## Search among crystals that contain oxygen for a specified Young's modulus

For 12 crystals that contain oxygen, the task is to find one whose Young's modulus equals 97.12 GPa within 8.00 GPa, by calculating the Young's modulus of single candidates in MACE with MACE-MPA-0. The table below lists the volume per atom of the candidates, as determined in earlier calculations.

| candidate | volume per atom (Å³) |
|---|---|
| SrZrO3 (Pnma) | 14.36 |
| ScAl2GaO6 (P-3m1) | 10.26 |
| Al3FeO6 (R3) | 9.19 |
| Ce2LuYO6 (Pm) | 14.41 |
| Mg2Zn3O5 (R3m) | 12.33 |
| La2YAl3O9 (P4/mmm) | 10.83 |
| Zr5C2O3 (R-3m) | 12.73 |
| SnPbB2O6 (R-3) | 12.55 |
| Zr3GeO8 (P2/m) | 12.43 |
| LaNdO3 (P3m1) | 16.07 |
| YTiAl2O6 (R3) | 10.43 |
| RbLuSO (R3m) | 20.99 |

The choice of candidates is guided by earlier results for crystals that contain oxygen, in which a larger volume per atom mostly goes with a lower Young's modulus.

A first calculation for SrZrO3 gave a Young's modulus of 206.72 GPa. Since the value was above the target, RbLuSO was tried next, with a larger volume per atom of 20.99 Å³. The result was 91.44 GPa. With this result inside the tolerance, the search among the crystals was concluded after two runs.